The question is which biaxial strain in the (0001) plane brings the volume per atom of TaW2Mo3C6 (P3m1) to 10.800 Å³ within 0.030 Å³. It is answered by runs with r2SCAN in VASP. Runs are possible only at -0.75, 0, +0.75 and +1.5 %.

The first run is at -0.75 % and gives 10.457 Å³. So far the value is too low. It is known that stretching a crystal usually gives it more volume. This points to +0.75 % as the next setting. The result is 10.717 Å³. By a straight line through the last two results, the target lies at about +1.23 %. The nearest setting available is +1.5 %. There the result is 10.849 Å³. Neither +0.75 % nor +1.5 % gives a result within the tolerance. They are neighbours, and 10.800 Å³ lies between their results. The nearest is +1.5 %, with 10.849 Å³. A straight line between the two reaches the target at about +1.22 %.